Among 15 crystals of space group P2/m, the task is to find one with a Debye temperature of 472.2 K, within 10.0 K. The Debye temperature is calculated with SevenNet-0 in SevenNet, one candidate at a time. The following table gives the volume per atom of the candidates, based on earlier calculations.

```
candidate     volume per atom (Å³)
Co3Ni4Cu                     11.01
ZrW2MoN4                     10.60
Mg2ZnCd3Se6                  23.07
CoNi2Pt                      12.26
La4SeSO4                     20.42
Fe2NiPt3                     13.75
TiTa7                        18.16
In6CoCu2Au3                  21.10
Ni3Ag3Au2Sn4                 18.01
Ge6SeS5                      21.04
HfTiTa2N4                    10.71
BaSrHfSnO6                   14.38
FeNiPtIr                     13.25
TaNbW2                       17.13
Hf2SiGeO8                    10.74
```

Since earlier results for crystals of space group P2/m mostly pair a larger volume per atom with a lower Debye temperature, the volume per atom of each candidate serves as a guide to its Debye temperature.

Starting with Fe2NiPt3, the calculated Debye temperature is 256.3 K. The result is below the target. We therefore move to a crystal with a smaller volume per atom, namely ZrW2MoN4 (10.60 Å³), which gives 476.4 K. The result lies within the tolerance, which makes this the crystal the search set out to find.